# Crystals that contain phosphorus screened by band gap

Which of 14 crystals that contain phosphorus has a band gap of 0.356 eV, within 0.060 eV? Candidates are calculated one by one with rev-vdW-DF2 in Quantum ESPRESSO 7.5. All crystals were relaxed with PBE first.

The mean atomic mass is already known for every candidate:

| candidate | mean atomic mass (u) |
|---|---|
| Ba6Bi2PN (P-3m1) | 128.7 |
| AlIn2SbP2 (I-4m2) | 73.4 |
| ZnGeAsP (I2_12_12_1) | 61.0 |
| Li3P (P6_3/mmc) | 12.9 |
| Ga3InSb2P2 (R3m) | 78.7 |
| Al2SbP (R-3m) | 51.7 |
| Nb2AsP (Imm2) | 72.9 |
| Ga2SbP (R-3m) | 73.0 |
| Cu4SnP10 (R3m) | 45.5 |
| AgPS3 (C2/m) | 47.0 |
| In2SbP (R-3m) | 95.6 |
| SrMg2P2 (P-3m1) | 39.6 |
| InPS3 (Immm) | 48.4 |
| B2PN (P3m1) | 16.7 |

For crystals that contain phosphorus, a higher mean atomic mass has mostly come with a smaller band gap in earlier results, and the choice uses this. The first candidate is Li3P. Its band gap comes out as 0.737 eV. To bring the value down, the next candidate has a higher mean atomic mass: SrMg2P2 (39.6 u). It returns 1.443 eV. The rule of thumb fails for SrMg2P2, whose result drifted from the target. More than mean atomic mass is at work. To bring the value down, the next candidate has a higher mean atomic mass: In2SbP (95.6 u). It returns 0.000 eV. Linear estimate from the last two results: a mean atomic mass near 81.8 u. Of the remaining candidates, Ga3InSb2P2, at 78.7 u, comes nearest. Result: 0.000 eV. Below target, so ZnGeAsP is chosen for its lower mean atomic mass of 61.0 u. It yields 0.391 eV. With this result, the crystal sought is identified.